Among 10 crystals that contain mercury, we look for one whose volume per atom equals 32.588 Å³ within 0.700 Å³. SIESTA 5.4.2 calculates the volume per atom at the WC level for one candidate at a time.

Below, the table shows the mean atomic mass already available for all candidates.

```json
[
  {"candidate": "MnHgSeS (P3m1)", "mean atomic mass (u)": 92},
  {"candidate": "HgCdSe2 (P-4m2)", "mean atomic mass (u)": 118},
  {"candidate": "HgO (zinc blende)", "mean atomic mass (u)": 108},
  {"candidate": "HgPb2Te3 (P-3m1)", "mean atomic mass (u)": 166},
  {"candidate": "HgSO4 (F-43m)", "mean atomic mass (u)": 49},
  {"candidate": "HgPbTeSe (Pmm2)", "mean atomic mass (u)": 154},
  {"candidate": "Mg3HgF8 (C2/m)", "mean atomic mass (u)": 35},
  {"candidate": "Mg4ZnHgAs4 (P3m1)", "mean atomic mass (u)": 66},
  {"candidate": "CdHg2Te3 (P3m1)", "mean atomic mass (u)": 149},
  {"candidate": "Hg3Pb3Se4S2 (P4mm)", "mean atomic mass (u)": 134}
]
```

Among crystals that contain mercury, those with a higher mean atomic mass mostly have a larger volume per atom, according to earlier results. We use this to choose the next candidate.

Starting with HgPbTeSe, we obtain 37.234 Å³.

To bring the value down, we pick a crystal with a lower mean atomic mass, Hg3Pb3Se4S2 at 134 u. It gives 25.053 Å³.

A linear estimate places the target at about 146 u in mean atomic mass, so we run CdHg2Te3, whose mean atomic mass of 149 u is nearest. The result is 35.334 Å³.

The search ends without a match. The results so far and the search rule put the wanted crystal at a mean atomic mass between 134 u and 149 u, but no untried candidate falls in that range. The closest result belongs to CdHg2Te3, at 35.334 Å³.